Our question: which of 14 crystals that contain silicon has a maximum zone-centre phonon frequency without LO shift of 352.8 cm⁻¹, within 20.0 cm⁻¹? We calculate the maximum zone-centre phonon frequency without LO shift for one candidate at a time, with PET-MAD-S 1.6 in UPET 0.3.1. The mean atomic mass needs no new calculation. Here are the known values for all candidates.

| candidate | structure | mean atomic mass (u) |
|---|---|---|
| ZnSiBi2 | P3m1 | 127.9 |
| Ru4SiPb3 | R3 | 131.7 |
| Ti3TaSi4 | Pm | 54.6 |
| TiVSi2 | Cmmm | 38.7 |
| SiPbAs2 | I-42d | 96.3 |
| Ta2SiGe | Pmmm | 115.7 |
| Si2Pb3C3 | Pm | 89.2 |
| Si3GeSnC3 | Pmm2 | 39.0 |
| TiSi4C5 | R3m | 22.0 |
| TiNbSi2 | Pmmm | 49.2 |
| Pd6Si2Ge | P-6 | 85.3 |
| Si6GeC3 | R3m | 27.7 |
| Pd2SiGe | P2_1 | 78.4 |
| TaIrSi2 | Pmn2_1 | 107.3 |

Here a rule from crystals that contain silicon helps. As the mean atomic mass goes up, the maximum zone-centre phonon frequency without LO shift mostly goes down in these crystals. We choose accordingly.

1. Candidate one is SiPbAs2, with a result of 397.4 cm⁻¹.
2. Above the target, so the next candidate should have a higher mean atomic mass. TaIrSi2, at 107.3 u, gives 381.3 cm⁻¹.
3. A linear estimate from the last two results points to a mean atomic mass near 126.8 u. The closest remaining candidate is ZnSiBi2, with 127.9 u. Its result is 332.1 cm⁻¹.
4. Draw a straight line through the last two results. It puts the target at a mean atomic mass of about 119.2 u. Of the candidates left, Ta2SiGe comes nearest, at 115.7 u. It gives 365.6 cm⁻¹.

This crystal is the one we were looking for.